Selection of a crystal with a target electron mean free path at 300 K from crystals that contain germanium

Among 10 crystals that contain germanium, the one with an electron mean free path at 300 K of 12.6 nm, within 0.8 nm, was sought. The electron mean free path at 300 K was calculated for one candidate at a time with r2SCAN in the unnamed plane-wave code. Earlier calculations have provided the Fermi velocity for each candidate. These values are given below.

| candidate | mean Fermi velocity (×10⁵ m/s) |
|---|---|
| YGe (Cmcm) | 5.0 |
| Mo2GeC (P-6m2) | 4.6 |
| Pt2Ge (I4/mmm) | 10.9 |
| PtWGe2 (Heusler) | 7.2 |
| HfNbGe2 (P4/mmm) | 4.5 |
| WMoGeC (P3m1) | 4.7 |
| Sc2GeS (R-3m) | 5.2 |
| TiWGe2 (P4mm) | 5.2 |
| TiTaGe2 (P4/mmm) | 4.4 |
| PdPtGe (I-4m2) | 10.0 |

Earlier results for crystals that contain germanium show that those with a higher Fermi velocity mostly have a longer electron mean free path at 300 K. This relation was used to guide the choice of candidates.

A value of 22.2 nm was obtained for the first candidate, PdPtGe. The target having been exceeded, PtWGe2 was chosen for its lower Fermi velocity of 7.2 ×10⁵ m/s. Its calculation gave 12.2 nm. The result matches the target of 12.6 nm, and the search among the crystals was ended.